**Screening films that contain palladium for a target maximum atomic spin moment**

One candidate at a time, the maximum atomic spin moment of 12 films that contain palladium is calculated with PBEsol in GPAW until one comes to 3.95 μB within 0.09 μB. The density of states near the Fermi level of each candidate, from earlier calculations, is listed below.

```
candidate        crystal structure                     film  DOS within 0.2 eV of the Fermi level (states/eV per atom)
Fe2CoPd(001)                  Cmcm                    8.1 Å                                                       0.87
CrPdSb2(10-10)               P-3m1                   10.6 Å                                                       0.56
Co3Pd2(001)                   C2/m                    8.2 Å                                                       1.16
MnPd(110)                CsCl type                   13.0 Å                                                       0.51
Ni2Pd3(111)                      –  11 Å, Ni at the surface                                                       1.87
Ni3Pd(010)                  P2_1/m                    5.4 Å                                                       1.61
FeNi2Pd2Pt(100)                 C2                    6.5 Å                                                       1.17
Co4PdIr(110)                     –   7 Å, Ir at the surface                                                       1.28
Co6Pd(100)                    C2/m                    3.9 Å                                                       1.32
Co3Pd(110)                    Pmmm                    4.1 Å                                                       1.06
SrFePdGe2(100)               I-4m2                    4.2 Å                                                       0.81
CoNi2Pd(001)                     –   9 Å, Co at the surface                                                       1.51
```

Earlier results suggest that, within films that contain palladium, the maximum atomic spin moment is mostly smaller where the density of states near the Fermi level is higher. This informs the next choice.

Starting with FeNi2Pd2Pt(100), the calculated maximum atomic spin moment is 3.07 μB. Too low, so the search moves to a lower density of states near the Fermi level and takes SrFePdGe2(100), with 0.81 states/eV per atom. The result is 2.19 μB. The result for SrFePdGe2(100) moved away from the target, against the rule of thumb, so the density of states near the Fermi level is not all that counts. The search continues. As the value is below the target, MnPd(110) is chosen next for its lower density of states near the Fermi level of 0.51 states/eV per atom. It yields 3.93 μB. Close enough to 3.95 μB, so this crystal is the one looked for.